Searching crystals of space group Cm for a target formation energy

Among 8 crystals of space group Cm, we search for one with a formation energy of -0.591 eV/atom within 0.080 eV/atom. Candidates are computed one by one using PBE in Quantum ESPRESSO. For every candidate, mean atomic mass is known in advance:

| candidate | mean atomic mass (u) |
|---|---|
| Ga2Sb2AsN3 | 62 |
| Sc2AlIn2BN6 | 37 |
| LuGa2InO6 | 53 |
| GeSnSb2Te5 | 119 |
| Zr2HfMoC4 | 63 |
| Mg2ScGa3O8 | 31 |
| Zn2Al2GaInO8 | 36 |
| VGaSb4Se10 | 87 |

Earlier results for crystals of space group Cm indicate that those with a higher mean atomic mass mostly have a higher formation energy, which is used to guide the search. The calculation for Mg2ScGa3O8 comes first and returns -2.329 eV/atom. Since the value is too low, Zr2HfMoC4 is tried next, having a higher mean atomic mass of 63 u. It yields -0.703 eV/atom. A higher mean atomic mass is needed, and VGaSb4Se10 (87 u) is calculated next, returning -0.248 eV/atom. The search concluded without a match. Based on the results obtained and the rule guiding the selection, the desired crystal should have a mean atomic mass between 63 u and 87 u, yet none of the remaining untried candidates falls within this range. The closest computed value, -0.703 eV/atom, was found for Zr2HfMoC4.